## Finding the right volume per atom among crystals of space group Pmm2

We looked among 10 crystals of space group Pmm2 for one whose volume per atom came to 21.2 Å³, within 0.5 Å³, calculating one candidate after another with r2SCAN in VASP. Each candidate's mean atomic mass was already available and is listed below.

| candidate | mean atomic mass (u) |
|---|---|
| MgSnP2C2 | 38.16 |
| ZnHgTeS | 106.41 |
| Al3Ga3As2N4 | 41.33 |
| MgCoPI | 60.28 |
| HfTiMo2N4 | 59.29 |
| Ga3InP4 | 55.99 |
| Si2Ge3Sn2C | 65.44 |
| Al2SbAs | 62.66 |
| CsSnIBrCl | 98.77 |
| YAgTeS | 89.11 |

Previous calculations on crystals of space group Pmm2 had shown a tendency for the volume per atom to be larger when the mean atomic mass was higher. That tendency guided which candidate came next.

The search began with MgSnP2C2, which gave 19.0 Å³. The value was too low, pointing to a higher mean atomic mass. The next candidate, Al3Ga3As2N4 with 41.33 u, gave 14.1 Å³. With Al3Ga3As2N4, the result drifted away from the target, showing that the mean atomic mass was not the whole story. The search carried on. Since the value was below the target, MgCoPI was tried next, with a higher mean atomic mass of 60.28 u. The result was 25.8 Å³. Fitting a straight line to the two latest results gave a mean atomic mass of about 52.83 u. The nearest remaining candidate, Ga3InP4 with 55.99 u, yielded 21.5 Å³. The match was close enough to 21.2 Å³, and the search among the crystals ended with this one.